Adjusting share of F replaced by Cl to reach a given volume per atom in CaF2 (Pnma)

Task: find the share of F replaced by Cl at which the volume per atom of CaF2 (Pnma) reaches 15.07 Å³, within 0.50 Å³. Calculations with PBEsol in VASP answer this. The answer must come from runs at 0, 12.5, 62.5, 75 and 100 %, since these are the only settings that can be computed.

Run 1 is at 75 %: 20.68 Å³.
Above target, direction unknown. Next run at 100 %: 22.35 Å³.
That step went the wrong way. At 12.5 %, on the opposite side, the result is 15.14 Å³.
This is close enough to 15.07 Å³. The search is complete.

The table gives every run from the preceding steps, ordered as they were performed.

| share replaced (%) | volume per atom (Å³) |
|---|---|
| 75 | 20.68 |
| 100 | 22.35 |
| 12.5 | 15.14 |